## Target Fermi velocity of CoCuAg2 (P2/m) reached through the biaxial strain in the (010) plane

At which biaxial strain in the (010) plane does the Fermi velocity of CoCuAg2 (P2/m) come to 2.829 ×10⁵ m/s, within 0.010 ×10⁵ m/s? This is determined with PBEsol in VASP 6.6.1. No settings other than -1.6, -0.8, 0, +0.8 and +1.6 % were considered in the runs.

The search is started at 0 %, which gives 2.930 ×10⁵ m/s. Too high a value is obtained, so a second run is made at +0.8 % to establish the direction. The result is 2.992 ×10⁵ m/s. A straight line through the last two runs reaches the target at about -1.30 %. The nearest available setting, -1.6 %, gives 2.832 ×10⁵ m/s. The target is thus met within the tolerance after three runs.